### Finding the right Young's modulus among crystals of the Cu3Au type that contain palladium

Here the search runs over 12 crystals of the Cu3Au type that contain palladium: the aim is a Young's modulus of 176.79 GPa, within 4.00 GPa, and each candidate is calculated on its own with PBE in VASP. The formation energy of every candidate is known from earlier calculations and is listed here.

| candidate | formation energy (eV/atom) |
|---|---|
| Pd3Ru | 0.21 |
| AuPd3 | -0.05 |
| LiPd3 | -0.27 |
| PdPt3 | -0.02 |
| Pd3Ir | 0.14 |
| MgPd3 | -0.47 |
| Pd3Rh | 0.08 |
| VPd3 | -0.23 |
| ScPd3 | -0.84 |
| LaPd3 | -0.80 |
| Ni3Pd | 0.03 |
| FePd3 | -0.10 |

Among crystals of the Cu3Au type that contain palladium, a higher formation energy has usually gone hand in hand with a higher Young's modulus. That pattern steers the search.

First up is ScPd3: its Young's modulus comes out at 161.72 GPa.

To bring the value up, the next choice has a higher formation energy: LaPd3, at -0.80 eV/atom, giving 121.10 GPa.

Here the rule of thumb fails: the value for LaPd3 moves away from the target, so the formation energy cannot be all that matters. The search carries on. To bring the value up, the next choice has a higher formation energy: LiPd3, at -0.27 eV/atom, giving 110.99 GPa.

The result for LiPd3 is further from the target than before, against the rule of thumb, which means the formation energy does not tell the whole story. The search goes on regardless. To bring the value up, the next choice has a higher formation energy: Pd3Ru, at 0.21 eV/atom, giving 223.80 GPa.

From the last two results, the linear estimate is a formation energy of about 0.01 eV/atom. Ni3Pd comes nearest among those not yet tried, with 0.03 eV/atom, and gives 215.09 GPa.

To bring the value down, the next choice has a lower formation energy: FePd3, at -0.10 eV/atom, giving 178.74 GPa.

This crystal is the one the search set out to find.